# On the dependence of the volume per atom of InCuAgSn (Pm) on biaxial strain in the (001) plane

This section determines the biaxial strain in the (001) plane at which InCuAgSn (Pm) attains a volume per atom of 19.07 Å³, within 0.02 Å³, using PBEsol calculations carried out in VASP. Calculations are available at -2.4, -1.2, 0, +1.2 and +2.4 % and at no other settings.

The first run, at +1.2 %, gives 19.40 Å³. The value so far is too high. Since stretching a crystal usually gives it more volume, the next setting is -1.2 %, which gives 19.15 Å³. A straight line through the last two runs reaches the target at about -2.0 %. The nearest available setting is -2.4 %, which gives 19.08 Å³. With this result inside the tolerance, the search stops here, having taken three runs.